Here the pressure is varied until the band gap of AlB3N4 (P-6m2) comes to 2.38 eV, allowing 0.03 eV either way. Each run is a rev-vdW-DF2 calculation in VASP 6.6.1. Only the following settings can be run: 0, 2, 4 and 6 GPa.

The first run, at 6 GPa, gives 1.75 eV. At an end of the range, the first value was too low. There is nothing further out to try, so the search steps inward to 2 GPa, where the value is 2.10 eV. A straight line through the last two runs reaches the target at about −1.2 GPa. The nearest available setting is 0 GPa, which gives 2.37 eV. That counts as a match for the target, and the search is finished after three runs.

The full list of runs, in the order they were carried out, is below.

| pressure (GPa) | band gap (eV) |
|---|---|
| 6 | 1.75 |
| 2 | 2.10 |
| 0 | 2.37 |